## How we picked a crystal by its volume per atom from crystals of space group R-3m that contain oxygen

We had 13 crystals of space group R-3m that contain oxygen and wanted one with a volume per atom of 16.97 Å³, give or take 0.30 Å³. Each candidate took its own PBEsol calculation in VASP 6.6.1, one after the other. What we knew going in was the mean atomic mass of each candidate, shown below.

```
candidate,mean atomic mass (u)
GaIn3Cd2O8,54.79
Co4Cu3PtO8,46.84
PrZnPO,63.32
BaMnO3,48.05
RbBiO2,81.61
CaMn4O8,29.83
MgMn4O8,28.62
SrMn4O8,33.49
Cs2ZnS2O6,44.66
Li7AgO4,18.37
MgZnO2,30.42
ScIn3Cd2O8,53.02
Li2Ni3SbO8,31.41
```

We relied on a trend from earlier results for crystals of space group R-3m that contain oxygen: a higher mean atomic mass mostly came with a larger volume per atom.

1. Our first calculation was for Li2Ni3SbO8 and gave a volume per atom of 10.07 Å³.
2. Since the result was below the target, we moved to a higher mean atomic mass and took RbBiO2 (81.61 u), which gave 18.30 Å³.
3. It was too high, so we went for a crystal with a lower mean atomic mass. That was PrZnPO, at 63.32 u, and it came out at 16.88 Å³.

This was the crystal we wanted, so we stopped there.